Determination of the pressure at which TiSnO3 (Amm2) attains a prescribed band gap

At which pressure does the band gap of TiSnO3 (Amm2) come to 1.24 eV, within 0.01 eV? Calculations with r2SCAN, carried out in VASP 6.6.1, are used to answer this. A run may be performed at each of the settings 0, 2.5, 5 and 10 GPa, but at no other setting.

At 0 GPa, the first calculation yields 1.42 eV. The first run, at the extreme setting, gave a value that was too high, which leaves only one direction open. The run at 2.5 GPa comes next and yields 1.32 eV. Drawing a straight line through the last two points puts the target near 4.5 GPa. The next run is therefore made at 5 GPa, the nearest available setting, and gives 1.25 eV. The target is thus met within the tolerance, and the search concludes after three runs.